The search ran over 10 crystals of space group I-42m, looking for a band gap of 1.90 eV within 0.10 eV. Candidates were calculated one after another with vdW-DF-cx in SIESTA 5.4.2. The geometries came from an earlier relaxation with PBEsol.

The mean atomic mass of every candidate was already known and was listed as follows.

```
candidate     mean atomic mass (u)
ZrHf3O8                      62.89
Cu2ZnSnSe4                   78.38
LaYAl2O6                     37.78
MnCu2SnS4                    53.62
SrTi2PbO6                    48.65
Ba6SiSnO10                   62.82
CdCu2SnTe4                  108.58
LaYSc2O6                     41.37
V2FeCoNi6Pd6                 75.46
BaSrZr2O6                    50.34
```

For crystals of space group I-42m, earlier results suggested that when the mean atomic mass was higher, the band gap was mostly smaller. That steered the choice.

We picked LaYSc2O6 to start with, and it came out at 3.25 eV. To bring the value down, the next pick had a higher mean atomic mass. It was MnCu2SnS4, whose mean atomic mass was 53.62 u, and the result was 0.00 eV. From the last two results, a straight line gave about 46.46 u as the mean atomic mass to aim for. Among the remaining crystals SrTi2PbO6 was closest, at 48.65 u, and it gave 1.92 eV. That matched the target of 1.90 eV, and the search ended after three runs.